Dependence of the density of Sb8Se9 (R-3m) on biaxial strain in the (0001) plane

Calculations with rev-vdW-DF2, performed in VASP 6.6.1, are used to determine the biaxial strain in the (0001) plane at which Sb8Se9 (R-3m) attains a density of 5.88 g/cm³, within 0.01 g/cm³. No settings other than -1, 0, +1 and +2 % are accessible to calculation.

At 0 %, the first run yields 5.97 g/cm³. At this stage the result was too high. It is known that stretching a crystal usually lowers its density. Accordingly, the search moved to +2 %, where the calculated value was 5.88 g/cm³. As this is within the tolerance of the target value, no further runs were made. The search required two runs.